## Choosing a crystal with a set electronic permittivity from a group of crystals of space group P3m1

This search looked for a crystal among 11 crystals of space group P3m1 with an electronic permittivity of 5.904, within 0.100. The electronic permittivity was computed one candidate at a time, with PBE in Quantum ESPRESSO 7.5. Before the search, the band gap of each candidate was collected from earlier calculations:

```
candidate,band gap (eV)
CaBe2CS,1.2
YScInN3,1.2
Mg3Se2S,2.6
Ga3AlN4,2.2
Si5SnC6,0.8
MgZnSe2,1.5
Mg2Zn2SeS3,1.8
ScAlP2,1.7
ZnBeS2,3.1
MgCd2S3,1.5
Mg2PBr,1.8
```

Since earlier results for crystals of space group P3m1 mostly paired a larger band gap with a lower electronic permittivity, this was used to decide which candidate to try.

1. The first calculation was for YScInN3, and the result was 9.346.
2. The value was too high. The next candidate therefore had a larger band gap: Mg3Se2S, with 2.6 eV, which gave 4.486.
3. The last two results, joined by a straight line, pointed to a band gap of about 2.2 eV. The next candidate was therefore Ga3AlN4, with 2.2 eV, and it gave 5.567.
4. This was too low, so a crystal with a smaller band gap was chosen next: Mg2Zn2SeS3, whose band gap was 1.8 eV. It gave 5.201.
5. The result for Mg2Zn2SeS3 did not follow the rule of thumb and moved away from the target. Other factors besides the band gap must have played a part, and the search went on. To bring the value up, a candidate with a smaller band gap was needed. The choice was MgZnSe2, at 1.5 eV, and its result was 5.907.

Since this was close enough to 5.904, this crystal was the one looked for and the search ended after five runs.